For ZrB2 (P6/mmm), I determine with PBEsol calculations in VASP 6.6.1 the biaxial strain in the (10-10) plane at which the volume per atom comes to 10.04 Å³ within 0.02 Å³. Only the settings -1, -0.5, 0, +0.5 and +1 % could be computed, so the answer has to be chosen from among them.

At 0 %, the first calculation yields 10.09 Å³. At this point my result was too high. It is known that stretching a crystal usually gives it more volume, so the next setting I chose was -0.5 %, and it yielded 10.01 Å³. I could not find a setting that reaches 10.04 Å³ within the tolerance. The neighbouring settings -0.5 % and 0 % bracket the target, yet both miss it. I report -0.5 % as the closest, at 10.01 Å³, and a straight line between the two results crosses the target at roughly -0.31 %.